**Determination of the strain along [0001] under uniaxial stress that yields a target uniaxial stress in AlB2P3 (P3m1)**

For AlB2P3 (P3m1), the strain along [0001] under uniaxial stress is sought at which the uniaxial stress comes to 2.0 GPa, with a tolerance of 0.3 GPa. The runs are PET-OMAD-S calculations performed in UPET. The available runs are restricted to -1, -0.5, +0.5 and +1 %, and no intermediate settings can be computed.

Starting at -0.5 %, the calculation returns -1.3 GPa. The current value is too low. It is known that more stretching needs more tensile stress. The search therefore moves to +0.5 %, which yields 1.4 GPa. Since the last step moved towards the target without reaching it, the setting is advanced further, to +1 %, where the value is 2.7 GPa. The search ends without a suitable setting. Although 2.0 GPa lies between the results for the adjacent settings +0.5 % and +1 %, both fall outside the tolerance. The nearer result is that for +0.5 %, 1.4 GPa, and a straight line between the two reaches the target at about +0.73 %.